For Zr2HfNbO8 (Pmm2), which strain along [001] under uniaxial stress gives a mean nearest-neighbour distance of 2.0700 Å within 0.0006 Å? Calculations with MACE-MPA-0 in MACE decide. Restriction: the setting is limited to -1.6, -0.8, 0, +0.8 and +1.6 %.

First result, at 0 %, is 2.0667 Å. Below the target, with no direction known from a single run. Run 2, at -1.6 %: 2.0726 Å. Estimate (straight line, last two runs): -0.89 %. Available setting closest to it: -0.8 %, with 2.0696 Å. This is close enough to the target, and the search ends here after three runs.